Which of the crystals that contain antimony has the wanted effective electron mass

We search 12 crystals that contain antimony for one with an effective electron mass of 0.455 mₑ, within 0.050 mₑ. Each candidate is calculated separately with PBE in GPAW 26.7.0.

For each candidate, the band gap is known from earlier calculations:

| candidate | structure | band gap (eV) |
|---|---|---|
| Cs4Ag2BiSb | Amm2 | 0.928 |
| Zn4B3SbO10 | Cm | 2.304 |
| K4ZnSbAs | R3m | 0.780 |
| VBi2SbO8 | P-1 | 1.112 |
| Al4BiSb3 | P-4m2 | 0.787 |
| InAlSb2 | P-4m2 | 0.330 |
| Al5GaSb2As4 | P1 | 0.880 |
| GaBSbP | P3m1 | 0.641 |
| BaTaSbO6 | F-43m | 2.386 |
| ZrCoSb | half-Heusler | 1.073 |
| Na4VSbAs4 | I222 | 0.902 |
| Al2Ga2SbAs3 | Cm | 0.365 |

We use a trend from earlier results for crystals that contain antimony: where the band gap is larger, the effective electron mass is mostly larger.

We start with Na4VSbAs4, which gives 1.305 mₑ. Above target. InAlSb2 has a smaller band gap, 0.330 eV, and gives 0.027 mₑ. Fitting a straight line to the last two results points to about 0.522 eV in band gap. Among those left, GaBSbP is nearest with 0.641 eV. Its result is 0.421 mₑ. This crystal is the one we were looking for.